The question here is at which thickness of a film with (110) faces the electron affinity of MgTe (rock salt) reaches 4.210 eV, within 0.040 eV. We answer it with PBEsol+D3(BJ) calculations in GPAW. We took the structures as relaxed with r2SCAN and did not relax them again. Keep in mind that runs are possible only at 4.2, 8.4, 12.5 and 16.7 Å, and at no other setting.

Starting at 8.4 Å, we get 3.932 eV. The value is below the target, and one point doesn't show us the direction. A second run at 16.7 Å gives 4.330 eV. The target lies between the results at 8.4 Å and 16.7 Å, so we try 12.5 Å, which sits between them. It gives 4.211 eV. That is within the tolerance, and the search stops after three runs.